The strain along [001] under uniaxial stress at which the density of CoNiSi4 (C2/m) equals 4.84 g/cm³ within 0.01 g/cm³ is sought. Calculations are carried out with PBE in VASP. The available settings are limited to -1.5, 0, +1.5 and +3 %, and no runs are possible at other values.

The initial setting is 0 %, for which the calculation gives 4.90 g/cm³.

The value obtained so far is too high. Since stretching a crystal usually lowers its density, the next run is made with +3 %, which gives 4.84 g/cm³.

Since 4.84 g/cm³, obtained at +3 %, is within the accepted tolerance, +3 % is taken as the result of the search.